The question is at which strain along [0001] under uniaxial stress the basal-plane Drude plasma energy of MgB2 (P6/mmm) reaches 7.170 eV, within 0.006 eV. I answered it with PBEsol calculations in the unnamed plane-wave code. You can't pick an arbitrary value here. Runs are possible only at -1.6, -0.8, 0, +0.8 and +1.6 %.

The first run, at +0.8 %, gives 7.273 eV.

Too high, but a single run doesn't show the trend. A second run at +1.6 % gives 7.300 eV.

From the last two results, a straight line hits the target at roughly -2.25 %. The nearest setting, -1.6 %, gives 7.171 eV.

The result is within the tolerance around the target, which ends the search after three runs.